Here is the question. Which of these 12 crystals of space group P-4m2 has a band gap of 3.534 eV, within 0.200 eV? We calculate the band gap one candidate at a time, with HSEsol in VASP. The atoms were not relaxed in these runs. That step had been done before, with PBEsol.

Each candidate comes with a known mean atomic mass. The table shows these values.

<table>
<tr><th>candidate</th><th>mean atomic mass (u)</th></tr>
<tr><td>Cd2TeSe</td><td>108</td></tr>
<tr><td>In2O3</td><td>56</td></tr>
<tr><td>Hg2SeS</td><td>128</td></tr>
<tr><td>HfSnSe4</td><td>102</td></tr>
<tr><td>ScInN2</td><td>47</td></tr>
<tr><td>In2AsN</td><td>80</td></tr>
<tr><td>ZrHfTi2O8</td><td>41</td></tr>
<tr><td>ScTaO4</td><td>48</td></tr>
<tr><td>ZnCdO2</td><td>52</td></tr>
<tr><td>ZrHfSn2O8</td><td>53</td></tr>
<tr><td>LaNbO4</td><td>49</td></tr>
<tr><td>Gd2O3</td><td>72</td></tr>
</table>

For crystals of space group P-4m2, a higher mean atomic mass mostly goes with a smaller band gap. That is what earlier results show. So it guides which candidate we pick.

We calculate ZnCdO2 first and get 1.340 eV. Too low. We move to ZrHfTi2O8, whose mean atomic mass is lower at 41 u. That gives 3.671 eV. That is close enough to the target. This crystal is the one, and it took two runs to find.